## Which of the crystals that contain magnesium has the wanted band gap

The task is to find which of 12 crystals that contain magnesium has a band gap of 6.670 eV, to within 0.200 eV. We work through the candidates one by one. The calculations use AM05 in ABINIT 10.8.3. The structures used here come from an earlier relaxation with PBE.

We already know the mean atomic mass for all candidates. The table shows these values.

```
candidate    structure  mean atomic mass (u)
MgF2              Pa-3                  20.8
MgF2          fluorite                  20.8
MgRh2O4         spinel                  42.0
MgTa2SnO8         Amm2                  52.7
MgSc4ZnN4F4      F-43m                  28.7
MgF2              Imma                  20.8
Mg2TeS            P3m1                  52.1
MgZn3S4           Pmm2                  43.6
Mg3HgO4           Cmmm                  42.2
MgZn2O3           P3m1                  33.8
MgV2SnO8          Amm2                  31.1
MgSc2N2F2        F-43m                  25.7
```

Earlier results for crystals that contain magnesium show a trend. Those with a higher mean atomic mass mostly have a smaller band gap. I used this to choose the next candidate.

The search begins with Mg3HgO4. Its band gap is 0.642 eV.

The result is below the target. The next candidate should have a lower mean atomic mass. We choose MgF2 (Pa-3), at 20.8 u. It gives 6.755 eV.

This is within the tolerance of the target. So this is the crystal we were looking for.